Finding a target substitution energy among molybdenum-doped crystals

The goal is a substitution energy of 1.357 eV, within 0.070 eV. The candidates are 12 molybdenum-doped crystals. We calculate them one after the other with MACE-MPA-0, using MACE. The table below shows the distance to the site's neighbours for each candidate. These values come from earlier calculations.

```
candidate  crystal structure                      defect  mean distance to neighbours (Å)
Al4W                    I4/m  Mo-doped, cell of 25 atoms                            2.744
Ru3Re               P6_3/mmc  Mo-doped, cell of 24 atoms                            2.728
TaAlRu2               P4/mmm  Mo-doped, cell of 32 atoms                            2.693
Fe                       bcc  Mo-doped, cell of 32 atoms                            2.512
NbAlFe2              Heusler  Mo-doped, cell of 32 atoms                            2.540
Ti3NbCN3                 R3m  Mo-doped, cell of 32 atoms                            2.173
VCu3S4                 P-43m  Mo-doped, cell of 32 atoms                            2.292
HfTaNbC3                I4mm  Mo-doped, cell of 30 atoms                            2.256
TaVC2                   R-3m  Mo-doped, cell of 28 atoms                            2.196
Ir                       fcc  Mo-doped, cell of 27 atoms                            2.706
Cu3PSe4                I-42m  Mo-doped, cell of 40 atoms                            2.398
TaW3Si8               P4/mmm  Mo-doped, cell of 24 atoms                            2.644
```

Earlier results for molybdenum-doped crystals show a pattern. Those with a larger distance to the site's neighbours mostly have a lower substitution energy. This guides our choice.

1. Candidate 1 is Mo-doped TaW3Si8. We get a substitution energy of -0.294 eV.
2. The result is too low, so we go to a smaller distance to the site's neighbours. The next candidate is Mo-doped VCu3S4 (distance to the site's neighbours 2.292 Å). We get 1.411 eV.

This value is close enough to 1.357 eV. We have found our crystal.